### Finding the number of layers that gives CuI (P4/nmm) its wanted ionisation energy

This search targets an ionisation energy of 4.768 eV, within 0.006 eV, for CuI (P4/nmm). The variable is the number of layers, and LDA calculations in SIESTA supply each value. All calculations start from structures that r2SCAN+D3(BJ) had already relaxed. Runs are available at 1, 2, 3 and 5 layers and at no other settings.

At 3 layers, the first calculation yields 4.788 eV.

The value lies above the target. One run alone does not reveal the direction, so we try 5 layers next and obtain 4.771 eV.

With this result inside the tolerance, the search concludes.